## A target elastic constant C11 among crystals of space group R-3m that contain tellurium

Search among 9 crystals of space group R-3m that contain tellurium for one with an elastic constant C11 of 62 GPa, with a tolerance of 1 GPa. The elastic constant C11 of each candidate is calculated in turn, with PET-OMat-S in UPET.

Mean nearest-neighbour distances for each candidate, from earlier calculations:

| candidate | mean nearest-neighbour distance (Å) |
|---|---|
| Al2TeN | 2.3993 |
| RbBiTe2 | 3.3196 |
| Sn8Te4SeS3 | 3.0228 |
| Pb8Te4SeS3 | 3.1076 |
| Sn2TeSe | 3.0966 |
| ZnSnTe2 | 2.9867 |
| Sn5Te3Se2 | 3.1161 |
| LiVTe2 | 2.8297 |
| Ge8Te4SeS3 | 2.8292 |

Guiding the choice: in earlier results for crystals of space group R-3m that contain tellurium, those with a larger mean nearest-neighbour distance mostly had a lower elastic constant C11.

Ge8Te4SeS3 is calculated first and gives 80 GPa. Above target, so the next pick is Sn5Te3Se2, whose mean nearest-neighbour distance, 3.1161 Å, is larger. Result: 66 GPa. Too high. Next is RbBiTe2, which has a larger mean nearest-neighbour distance (3.3196 Å), giving 46 GPa. Result of this search: none. From the three runs and the rule that steered them, the wanted crystal should have a mean nearest-neighbour distance of at least 3.1161 Å and at most 3.3196 Å. Checking the untried candidates turned up none in that range. Of the results obtained, the closest was Sn5Te3Se2's, 66 GPa.